Here we search 8 crystals of space group F-43m for one with a formation energy of -0.48 eV/atom, accepting a deviation of 0.01 eV/atom. The calculations, made one candidate at a time, use WC in ABINIT 10.8.3. For every candidate the mean atomic mass is already known, as listed in the following table.

```
candidate   mean atomic mass (u)
LiMgPtSn                   86.26
LiZrAlPd                   57.89
LiCdPtSn                  108.28
LiTiAlPd                   47.05
LiAlPtSn                   86.93
LiInPtSn                  108.89
LiHfAlPd                   79.71
BaSrZrTiO6                 46.00
```

For crystals of space group F-43m, earlier results suggest a simple rule: where the mean atomic mass is higher, the formation energy is mostly higher as well. We let this rule guide the search.

1. To begin with, we calculate LiHfAlPd and find a formation energy of -0.62 eV/atom.
2. The result falls short of the target. Following the rule of thumb, we move to a higher mean atomic mass and calculate LiAlPtSn, whose mean atomic mass is 86.93 u. The result is -0.57 eV/atom.
3. Because this is too low, the next run is for LiCdPtSn, a crystal with a higher mean atomic mass (108.28 u). It yields -0.51 eV/atom.
4. We are below the target, so we look for a higher mean atomic mass. The choice falls on LiInPtSn, with 108.89 u, which gives -0.48 eV/atom.

Since the value lies within the tolerance, this is the crystal we set out to find. In total the search required four runs.